# Adjusting pressure to reach a chosen lattice parameter a in Hf3Ti3C4 (P3m1)

Aim of this series: the pressure giving Hf3Ti3C4 (P3m1) a lattice parameter a of 3.1203 Å within 0.0040 Å, found from runs with WC in SIESTA 5.4.2. Runs were possible only at 0, 4, 8, 12 and 16 GPa.

The first run, at 0 GPa, gave 3.1754 Å. The value so far was too high. Since pressure usually shortens the lattice parameters, the next run used 4 GPa, on the side this pointed to, and gave 3.1519 Å. From a straight line through the last two points, the target lay at about 9.4 GPa. At 8 GPa, the nearest available setting, the result was 3.1300 Å. Since the last step had not gone far enough, the next run went further, to 12 GPa, and gave 3.1087 Å. Neither 8 GPa nor 12 GPa gave a result within the tolerance, although the target of 3.1203 Å fell between them and no setting lay between the two. The nearest result was 3.1300 Å, from 8 GPa. Interpolating linearly between them gave an estimate of about 9.8 GPa.

The full list of runs, in order of execution, is given below.

| pressure (GPa) | a (Å) |
|---|---|
| 0 | 3.1754 |
| 4 | 3.1519 |
| 8 | 3.1300 |
| 12 | 3.1087 |